**Finding the biaxial strain in the (001) plane that gives SiGe5N8 (I-4) a chosen minimum direct gap**

The goal is a minimum direct gap of 1.984 eV for SiGe5N8 (I-4), with a tolerance of 0.030 eV. We vary the biaxial strain in the (001) plane and calculate each case with PBEsol in Quantum ESPRESSO. Not every setting can be computed. The runs are limited to -2.4, -1.2, 0, +1.2 and +2.4 %.

At +1.2 %, the starting point, the value comes out as 2.165 eV. That is too high. One run does not show which way to go, so a second run follows at 0 %. It gives 2.311 eV. Following the straight line through the last two runs leads to about +2.7 %. So the next run is at +2.4 %, which yields 2.002 eV. The result lies within the tolerance, so no further runs are needed.